**Searching over pressure for a target maximum zone-centre phonon frequency without LO shift in LaAs (rock salt)**

For LaAs (rock salt) I wanted the pressure at which the maximum zone-centre phonon frequency without LO shift reaches 143.11 cm⁻¹, within 0.70 cm⁻¹. I searched for it with PBEsol calculations in VASP 6.6.1. Runs can be done at 0, 1, 2, 3 and 4 GPa and at no other setting.

The search began at 2 GPa, with a result of 137.92 cm⁻¹. The result lies below the target, but one run says nothing about the direction, so I added a run at 1 GPa. That gave 134.12 cm⁻¹. A straight line through the last two runs reaches the target at about 3.4 GPa. The nearest setting available is 3 GPa, and it gave 141.51 cm⁻¹. The value moved the right way, not far enough. At 4 GPa, further on, I got 144.94 cm⁻¹. This search ended without a match. 3 GPa and 4 GPa are next to each other among the available settings, and their results enclose 143.11 cm⁻¹, yet both fall outside the tolerance. I record 3 GPa as the closest, with 141.51 cm⁻¹. Interpolating linearly between them puts the target at about 3.5 GPa.